The task is to find the biaxial strain in the (100) plane at which Li2SiO3 (Cmc2_1) has a volume per atom of 9.12 Å³, allowing a deviation of 0.01 Å³. To do so, we perform calculations with LDA in VASP 6.6.1. The calculations can be carried out only at the following settings: -2.4, -1.6, -0.8 and 0 %.

At 0 %, the calculated value is 9.41 Å³. The value so far is too high. We know that stretching a crystal usually gives it more volume, so the next setting to try is -1.6 %. It gives 9.22 Å³.

A linear estimate from the last two runs places the target near -2.44 %. The closest setting we can use is -2.4 %, and there the result is 9.12 Å³. Since this value is close enough to the target of 9.12 Å³, the search is complete. It took three runs.